The question is which of 9 crystals of space group P-6m2 that contain carbon has a density of states near the Fermi level of 0.83 states/eV per atom, within 0.01 states/eV per atom. We calculate the density of states near the Fermi level one candidate at a time, with PBEsol in SIESTA. For the structures themselves we relied on a previous relaxation with PBE.

For every candidate we already have the mean atomic mass, and the table gives it.

| candidate | mean atomic mass (u) |
|---|---|
| Cr4AlGaC2 | 41.09 |
| Zr4AlCdC2 | 66.04 |
| TiMoCS | 46.97 |
| LiZr4AlC2 | 52.86 |
| Zr4ZnAlC2 | 60.16 |
| Zr4AlInC2 | 66.34 |
| HfTaNb2C4 | 74.16 |
| Ca3TiAs2C | 47.14 |
| MgZr4AlC2 | 55.03 |

Earlier results for crystals of space group P-6m2 that contain carbon show that those with a higher mean atomic mass mostly have a lower density of states near the Fermi level, and this guides the choice. The search begins with MgZr4AlC2, whose density of states near the Fermi level turns out to be 0.62 states/eV per atom. The value falls short, so we go to Cr4AlGaC2, whose mean atomic mass of 41.09 u is lower. We obtain 0.83 states/eV per atom. This is the crystal we were looking for, and the search ends here.